### CdSnBiSb (Pmm2): adjusting biaxial strain in the (100) plane to reach a set density

The density of CdSnBiSb (Pmm2) should come to 8.21 g/cm³, within 0.01 g/cm³. The biaxial strain in the (100) plane that achieves this is sought with rev-vdW-DF2 in VASP. The available settings are -3, -2, -1 and 0 %, and nothing in between can be run.

A first calculation at 0 % returns 8.15 g/cm³.

Because stretching a crystal usually lowers its density, a value that is too low calls for a move toward -2 %. There the result is 8.28 g/cm³.

By a linear estimate, the target lies near -0.9 %. The next run uses the nearest setting, -1 %, and returns 8.21 g/cm³.

That is within the tolerance of the target, so the search ends.